**Tuning the mean nearest-neighbour distance of Hf3Ti2N5 (R-3m) through the biaxial strain in the (0001) plane**

To find the biaxial strain in the (0001) plane at which Hf3Ti2N5 (R-3m) attains a mean nearest-neighbour distance of 2.1770 Å, within 0.0008 Å, we performed a series of PET-OMAD-S calculations with UPET. Since runs are possible only at -2.25, -1.5, -0.75 and 0 %, the answer is restricted to these values.

Starting at 0 %, we obtain 2.1830 Å. It is known that stretching a crystal usually moves its atoms apart. As the current result was too high, this pointed to -0.75 % as the next setting, and the run there gave 2.1775 Å. This is close enough to the target of 2.1770 Å to fall within the tolerance, which ended the search.